# Screening crystals of space group Amm2 for a given maximum zone-centre phonon frequency without LO shift

This section identifies which of 11 crystals of space group Amm2 reaches a maximum zone-centre phonon frequency without LO shift of 250.3 cm⁻¹ to within 20.0 cm⁻¹. Each candidate is calculated in turn with PBE in CP2K 2026.2. The following table lists the mean nearest-neighbour distance of the candidates, taken from earlier calculations.

```
candidate    mean nearest-neighbour distance (Å)
Al4SbP3                                   2.4247
Al4As3P                                   2.4401
Ti2CoNi3Si6                               2.3606
Si2Pb3C3                                  2.0652
Ca2InAg                                   3.1208
GeSnO3                                    1.9936
BaSrZr2O6                                 2.2584
SiGe7                                     2.4656
Al4AsP3                                   2.3971
Al3InSb4                                  2.7180
Al4BiP3                                   2.4348
```

For crystals of space group Amm2, earlier results indicate that the maximum zone-centre phonon frequency without LO shift is mostly lower where the mean nearest-neighbour distance is larger. This trend guides the search.

Al4As3P is calculated first and gives a maximum zone-centre phonon frequency without LO shift of 391.9 cm⁻¹. This is above the target, so a crystal with a larger mean nearest-neighbour distance is next: Al3InSb4, with 2.7180 Å. It gives 315.0 cm⁻¹. Since the result exceeds the target, the next candidate has a larger mean nearest-neighbour distance. This is Ca2InAg (3.1208 Å), which gives 171.9 cm⁻¹. The results indicate that the wanted crystal should have a mean nearest-neighbour distance between 2.7180 Å and 3.1208 Å, in line with the rule used to select candidates. None of the candidates not yet computed lies in this range. The closest value obtained was 315.0 cm⁻¹, for Al3InSb4, with 250.3 cm⁻¹ as the target. The search comprised three runs in total.